Calculations with MACE-MPA-0 in MACE 0.3.16 were run on one candidate at a time to find which of 11 crystals of space group P2/m had a Young's modulus of 375.4 GPa, within 10.0 GPa. For each candidate, volume per atom was available from earlier calculations and is shown here.

| candidate | volume per atom (Å³) |
|---|---|
| NbMo3 | 16.27 |
| CaTiCd4Sb4 | 27.12 |
| Zr2HfSnTe8 | 35.03 |
| NaFe2S4 | 18.31 |
| BaSrAs4O12 | 13.56 |
| Ba4SnPbO8 | 18.15 |
| Ge4Te2SeS | 24.12 |
| ScAlCu2O4 | 11.70 |
| ZrTi7N8 | 9.91 |
| CdCoPt2O4 | 12.43 |
| Hf2TiVN4 | 10.50 |

In earlier results for crystals of space group P2/m, a lower Young's modulus was mostly found where the volume per atom was larger. This trend guided the search.

The first calculation, for BaSrAs4O12, gave 134.0 GPa.

The value was too low. The search moved to a smaller volume per atom with ZrTi7N8 (9.91 Å³), which gave 376.7 GPa.

This crystal was within the tolerance of the target, and the search ended after two runs.